Search over pressure for a target density in ZrTi2Si2Ge (Cmmm)

We asked at which pressure the density of ZrTi2Si2Ge (Cmmm) reaches 5.55 g/cm³, to within 0.03 g/cm³, and answered this with PET-OMat-S calculations in UPET. Runs could be performed only at 0, 5, 10 and 15 GPa.

A first run at 10 GPa gives 5.77 g/cm³. Our value is too high. We know that pressure raises the density, so the next setting to try is 5 GPa, and it yields 5.56 g/cm³. The value at 5 GPa, 5.56 g/cm³, is within the tolerance of the target, so the search stops here after two runs.